**Finding a target minimum direct gap among crystals of space group C2**

I looked among 12 crystals of space group C2 for a minimum direct gap of 5.62 eV, within 0.30 eV. The minimum direct gap was calculated for one candidate after another, with GLLB-SC in GPAW 26.7.0. Before the calculations, the crystal structures had been relaxed with PBE. I already had the mean atomic mass for each candidate, as given below.

```
candidate     mean atomic mass (u)
NaLiTaNbO6                   39.98
Si2SnCO8                     26.24
Te5Se                       119.50
YSc2Al2GaN6                  32.21
TeSe                        103.29
TiSi2O6                      22.23
Mg2Cd2P2BrCl                 56.34
Hf2GeO6                      58.40
HgCdSe2                     117.74
Sb2AsPO10                    36.39
HfSi2O6                      36.74
Ca2WMoO8                     40.66
```

For crystals of space group C2, earlier results indicate that a higher mean atomic mass mostly goes with a smaller value of minimum direct gap, and I chose the candidates with this in mind.

The first candidate is TeSe, and its minimum direct gap comes out as 0.94 eV. That is too low, so I turned next to a crystal with a lower mean atomic mass: Ca2WMoO8, whose mean atomic mass is 40.66 u. It gives 5.36 eV. This is the crystal sought, with a value that matches 5.62 eV within the tolerance.